# Finding the biaxial strain in its plane that gives HfVSe4 (single layer) the wanted work function

For HfVSe4 (single layer), the work function should come to 5.473 eV, within 0.010 eV, and the task is to find the biaxial strain in its plane that does this. Calculations are made with PBEsol in GPAW 26.7.0. The setup allows runs at 0, +1, +2 and +4 %, with no settings in between or beyond these.

I start at 0 %, which gives 5.356 eV. The starting point was the extreme setting, and the value it produced was too low. Because no setting lies further out, the remaining candidates are all on one side. Running +2 % gives 5.475 eV. With this result inside the tolerance, the search is complete after two runs. To reach exactly 5.473 eV, the interpolation between runs suggests about +1.97 %.